For SnSiO4 (Cmmm), a mean nearest-neighbour distance of 1.8514 Å is wanted, with a tolerance of 0.0007 Å. The biaxial strain in the (001) plane is changed from run to run, and the mean nearest-neighbour distance is calculated each time with rigid-ion Morse in LAMMPS 22 Jul 2025. Runs are restricted to a fixed set of settings, namely -0.5, 0, +0.5 and +1 %.

At 0 %, the first run gives 1.8423 Å. The result obtained so far is too low. This can be corrected by using the fact that stretching a crystal usually moves its atoms apart. On that basis +1 % is chosen, giving 1.8509 Å. The target is reached at +1 % with 1.8509 Å, and no further runs are needed.